Finding the pressure at which LaN (CsCl type) reaches a target density

At which pressure does the density of LaN (CsCl type) come to 10.49 g/cm³, within 0.20 g/cm³? This was determined from PBEsol calculations in the unnamed plane-wave code. Within this study, runs can be made at -2, -1, 0, 3, 7, 15, 30, 50, 75 and 100 GPa and at no other setting.

At 0 GPa, the initial calculation yields 8.33 g/cm³.

At this stage the result was too low. It is known that pressure raises the density, so 3 GPa was chosen next, giving 8.50 g/cm³.

Linear estimation from the last two results places the target near 38.1 GPa, so we ran 30 GPa, which yields 9.75 g/cm³.

From a straight line through the two most recent points, the target lies at roughly 46.0 GPa. At 50 GPa, the closest setting available, we obtain 10.47 g/cm³.

The result agrees with the target of 10.49 g/cm³ within the tolerance, so the search stopped here.

A full record of the runs, kept in the order of execution, is given in the table below.

```
pressure (GPa)  density (g/cm³)
0                          8.33
3                          8.50
30                         9.75
50                        10.47
```